I looked for a crystal among 13 crystals that contain silver whose minimum direct gap is 0.6 eV, allowing 0.1 eV either way, using HSE06 in VASP on one candidate at a time.

Earlier calculations give the following mean nearest-neighbour distance for the candidates:

```
candidate           structure  mean nearest-neighbour distance (Å)
Mg2AlAgS4               I-42m                                 2.35
CdAgAuSiSe4               I-4                                 2.43
CdAg2GeTe4              I-42m                                 2.69
CuAgHgSiSe4               I-4                                 2.41
ZnAg2SiTe4                I-4                                 2.61
LiCdAgSiSe4               I-4                                 2.41
TaAgO3       cubic perovskite                                 2.14
Al2Ag2TeSe3                C2                                 2.49
CuAg5As2S8                 C2                                 2.31
GaAgTe2                 I-42d                                 2.68
Ag2HgSnTe3S                Cc                                 2.62
MgCuAgSiSe4               I-4                                 2.39
Al2AgAsSe2              I-4m2                                 2.47
```

Among crystals that contain silver, a larger mean nearest-neighbour distance has mostly gone with a smaller minimum direct gap in earlier results, so I let that guide which candidate to try.

Starting with MgCuAgSiSe4, I obtain a minimum direct gap of 1.9 eV. To bring the value down I go to a larger mean nearest-neighbour distance: ZnAg2SiTe4 at 2.61 Å gives 1.6 eV. Too high, so I move to a larger mean nearest-neighbour distance and pick CdAg2GeTe4 (2.69 Å). The result is 0.6 eV. So this is the one, found after three runs.